Matching a target volume per atom within a set of crystals of space group P4/mmm that contain tellurium

The question addressed is which of 17 crystals of space group P4/mmm that contain tellurium reaches a volume per atom of 32.5 Å³, within 0.5 Å³. The volume per atom is obtained candidate by candidate from MACE-MPA-0 calculations in MACE. Known values of the mean atomic mass are listed for each candidate in the table below.

```
candidate,mean atomic mass (u)
Al2TeS,53
HgCdTe2,142
TeSe3,91
WMoTe2O12,45
GaAuTeSe,118
GaAgTeSe,96
GaCuTeSe,85
NbTeF2,65
CuPbTe2,131
SrCaTe2,96
GaInTe2,110
NaBiTe2,122
SrZrTeO2,68
Y8Te3SO8,63
Pb4Te2SeS,149
Ca6TeCN2,41
Mg4As2Te,54
```

For crystals of space group P4/mmm that contain tellurium, earlier results indicate that the volume per atom is mostly larger where the mean atomic mass is higher. This trend is used to choose the next candidate.

SrZrTeO2 is calculated first. Its volume per atom is 21.5 Å³.

The value is below the target. A higher mean atomic mass is therefore sought, and HgCdTe2 (142 u) is calculated next, giving 29.4 Å³.

As the result falls short of the target, the next candidate should have a higher mean atomic mass. Pb4Te2SeS, at 149 u, is chosen and yields 32.4 Å³.

This result matches the target within the tolerance, so the crystal is the one being looked for. The search required three runs.